We want the in-plane stress of CoNiCu (P3m1) to come to 3.0 GPa, within 0.6 GPa, by changing the biaxial strain in the (10-10) plane. Calculations with LDA in VASP show when it does. The choice is limited to -1.5, -0.75, +0.75 and +1.5 %, the only settings at which runs can be made.

A first run at −0.75 % gives −3.2 GPa.
So far the result is too low. We know that more stretching needs more tensile stress, so we move to +1.5 % and get 5.6 GPa.
Draw a straight line through the last two results: it hits the target near +0.84 %. The nearest setting we can use is +0.75 %, and it gives 2.9 GPa.
This meets the target within the tolerance, and the search ends.